Determination of the biaxial strain in the (001) plane that gives Mn3SnC (Pm-3m) the required mean nearest-neighbour distance

At which biaxial strain in the (001) plane does Mn3SnC (Pm-3m) attain a mean nearest-neighbour distance of 2.095 Å, within a tolerance of 0.002 Å? Calculations with PBE in GPAW are used to answer this. Runs can be carried out at -2, -1, 0, +1 and +2 % only.

A first calculation is carried out at 0 %. It gives 2.109 Å. At this stage the result is too high. It is known that stretching a crystal usually moves its atoms apart. The search therefore moves to -1 %, where the calculated value is 2.094 Å. As this lies within the tolerance, the search terminates here.